A wanted formation energy among crystals that contain lutetium: search notes

I go through 12 crystals that contain lutetium one by one, calculating the formation energy with PBEsol in VASP, until one is within 0.09 eV/atom of -0.85 eV/atom.

Known mean atomic mass of each candidate:

```
candidate   structure  mean atomic mass (u)
LuAlBi2O6      P4/mmm                    72
LuVS4        I4_1/amd                    59
LuTa4AgO12        P-1                    67
Sr2LuFeO6       Fm-3m                    50
Lu4Bi3P         Pm-3m                   170
LuYAl2O6        Fm-3m                    41
CsLuHf2O6        Pmm2                    76
LuN            P4/nmm                    94
Lu2YAlO6          R-3                    56
Lu3N2            R-3m                   111
LaLu2AlO6          R3                    61
Lu2Pt2BiSb        R3m                   178
```

For crystals that contain lutetium, earlier results suggest that the formation energy is mostly higher where the mean atomic mass is higher. I pick candidates on that basis.

The first crystal I calculate is Lu2YAlO6, with a formation energy of -3.40 eV/atom.

Below target, so I go to Lu4Bi3P, with a higher mean atomic mass of 170 u, and get -0.88 eV/atom.

This is the crystal sought. Search finished after two runs.